This search looks for the share of W replaced by Mo at which the density of WO3 (P4/ncc) hits 5.657 g/cm³ to within 0.100 g/cm³, using HSE06 as implemented in the unnamed plane-wave code. Runs are possible only at 0, 25, 50, 75 and 100 %.

Our first setting is 25 %. It gives 6.346 g/cm³. Too high, but one point says nothing about the direction. A second run at 0 % gives 7.021 g/cm³. Fitting a straight line to the last two runs gives an estimate of about 51 %. We take 50 %, as close as we can get, and obtain 5.665 g/cm³. This is within the tolerance, and the search is complete after three runs.